### Adjusting the share of Si replaced by Al to obtain a target lattice parameter a for Si2GeC (Pmn2_1)

We searched for the share of Si replaced by Al that brought the lattice parameter a of Si2GeC (Pmn2_1) to 3.32 Å, within 0.01 Å, using CHGNet 0.3.0 calculations performed with the chgnet package. The grid of settings comprised 0, 6.25, 12.5 and 25 % only.

The initial setting was 25 %, giving 3.35 Å.

Since the result from the extreme setting used first was too high, all remaining candidates lay on one side of it. The run with 12.5 % followed and yielded 3.32 Å.

This lay close enough to the target of 3.32 Å, and the search stopped after two runs.